This section describes a search for the pressure that brings the lattice parameter c of TiTaGaO6 (P4_2nm) to 9.004 Å, with a tolerance of 0.003 Å. All runs use PBE in Quantum ESPRESSO. Calculations can be performed only at 0, 2.5, 5 and 7.5 GPa.

The search is started at 2.5 GPa, where 9.024 Å is found.

The value obtained so far is too high. Since pressure usually shortens the lattice parameters, the next run is made with 7.5 GPa, which gives 8.983 Å.

From a linear estimate based on the last two results, the target is expected near 4.9 GPa. The closest setting that can be used is 5 GPa, where 9.003 Å is obtained.

This result is accepted as within the tolerance, and the search is concluded.